Searching among crystals that contain aluminium for a given estimated Vickers hardness

One at a time, 10 crystals that contain aluminium are calculated with PBEsol in the unnamed plane-wave code until one has an estimated Vickers hardness of 10.61 GPa, within 0.30 GPa.

Earlier calculations give the mean nearest-neighbour distance of each candidate:

| candidate | mean nearest-neighbour distance (Å) |
|---|---|
| Al2Ga3InAsN5 (P3) | 1.9904 |
| Al2GaInSb4 (P-4m2) | 2.6828 |
| Al3In5As4P4 (Cm) | 2.4731 |
| AlGa3InAs5 (R3m) | 2.4657 |
| AlInP2 (I-42d) | 2.4124 |
| Al3AsP2 (Imm2) | 2.3812 |
| Ga3AlN4 (Pm) | 1.9186 |
| Al5Sb4As (R3m) | 2.6003 |
| Al5SbAs3P (R3m) | 2.4501 |
| AlGa4P5 (R3m) | 2.3564 |

For crystals that contain aluminium, earlier results link a larger mean nearest-neighbour distance to lower values of estimated Vickers hardness in most cases, which guides the choice of candidate.

The first result, for Al5SbAs3P, is 5.70 GPa. Too low. Moving to a smaller mean nearest-neighbour distance, the next candidate is Al2Ga3InAsN5 (1.9904 Å), which yields 12.22 GPa. This is more than the target, which points toward a larger mean nearest-neighbour distance. AlGa4P5, with 2.3564 Å, gives 7.76 GPa. After three runs, the search ends without a match. The mean nearest-neighbour distance sought lies between 1.9904 Å and 2.3564 Å, and none of the remaining candidates has a value there. The nearest was Al2Ga3InAsN5's, at 12.22 GPa.